At which pressure does the lattice parameter a of K2AgWBr6 (Fm-3m) reach 10.62 Å, within 0.02 Å? Calculations with PET-MAD-S 1.6 in UPET are used to answer this question. Within this study, a crystal can be computed at 0, 1, 2 and 4 GPa only.

At 2 GPa, the starting point, the calculation returns 10.54 Å. It is well established that pressure usually shortens the lattice parameters. As the current result was too low, the setting 1 GPa was the sensible next choice, and it returned 10.63 Å. That meets the target: at 1 GPa, the value is 10.63 Å, and the search ends after two runs. An interpolation between the calculated points places the exact value of 10.62 Å near 1.11 GPa.